# Searching crystals that contain lead for a target shear modulus

The task is to find which of 10 crystals that contain lead has a shear modulus of 16 GPa, within 1 GPa. We calculate the shear modulus for one candidate at a time with PET-OMAD-S in UPET. Here are the volumes per atom of the candidates, all from earlier calculations.

| candidate | volume per atom (Å³) |
|---|---|
| SnPbSe2 (P4/mmm) | 27.43 |
| Pb4TeS3 (Pm-3m) | 28.04 |
| Pb4Se3S (Pm-3m) | 27.78 |
| Zn2SnPbSb2As2 (P1) | 28.54 |
| SnPb4Se5 (I4/mmm) | 28.04 |
| Si3Pb (Fmm2) | 25.60 |
| GePbBi2Te5 (P1) | 32.93 |
| Ba3PbTe4 (Pm-3m) | 39.93 |
| PtPbTeSe (P4/mmm) | 23.88 |
| PbSnS2 (R-3m) | 24.64 |

Within crystals that contain lead, earlier results link the two properties. Crystals with a larger volume per atom mostly have a lower shear modulus, and we pick the next candidate with this in mind.

The first candidate is SnPb4Se5, and its shear modulus comes out as 22 GPa. The value is above the target, so we go to a larger volume per atom. GePbBi2Te5, with 32.93 Å³, gives 16 GPa. This is the one we were looking for, found after two runs.